Which of 9 crystals that contain lithium has a maximum zone-centre phonon frequency without LO shift of 368.38 cm⁻¹, within 20.00 cm⁻¹? The maximum zone-centre phonon frequency without LO shift is calculated with LDA in Quantum ESPRESSO 7.5, one candidate at a time.

Values of mean nearest-neighbour distance for all candidates are available from previous calculations:

```
candidate  structure  mean nearest-neighbour distance (Å)
LiAlO2          R-3m                                 1.94
LiIn       CsCl type                                 2.84
LiCu2Si      Heusler                                 2.43
Li2CuAs      Heusler                                 2.52
Li2CdPd      Heusler                                 2.61
Li2Au         I4/mcm                                 2.63
Li2GeN2       I4/mmm                                 1.82
Li2AgPd      Heusler                                 2.56
LiBr2F        P4/mmm                                 2.35
```

In earlier results for crystals that contain lithium, the maximum zone-centre phonon frequency without LO shift is mostly lower when the mean nearest-neighbour distance is larger. This relation is used to select the next candidate.

The first candidate is Li2AgPd, with a calculated maximum zone-centre phonon frequency without LO shift of 439.79 cm⁻¹. The value lies above the target, so Li2CdPd, whose mean nearest-neighbour distance is larger at 2.61 Å, is calculated next. It gives 431.30 cm⁻¹. Since the value exceeds the target, a crystal with a larger mean nearest-neighbour distance is chosen next. This is Li2Au, at 2.63 Å, which gives 380.42 cm⁻¹. This matches the target within the tolerance, so this crystal is the one sought.